The aim is to identify, among 9 crystals of space group R-3m, a crystal with a mean nearest-neighbour distance within 0.0400 Å of 2.5249 Å. The mean nearest-neighbour distance is obtained with SevenNet-0 in SevenNet 0.13.0 for a single candidate at a time.

Each candidate is listed below with its mean atomic mass, a quantity already known:

| candidate | mean atomic mass (u) |
|---|---|
| Ba4MgCdSn2 | 115.43 |
| SrPbF4 | 61.80 |
| CeZr | 115.67 |
| CaZnO2 | 34.36 |
| MnCuSe2 | 69.11 |
| FeNi | 57.27 |
| Cs2LiCoF6 | 44.57 |
| Cs2LiInCl6 | 60.03 |
| TlBiTe2 | 167.14 |

Among crystals of space group R-3m, a higher mean atomic mass has generally gone together with a larger mean nearest-neighbour distance in earlier results, and the search makes use of this. The first calculation concerns CaZnO2, and the result is 2.2712 Å. This is too low, so a crystal with a higher mean atomic mass is taken next: FeNi, whose mean atomic mass is 57.27 u. It gives 2.5081 Å. Its value lies within the tolerance, and this crystal is accordingly the one that was sought. The search required two runs.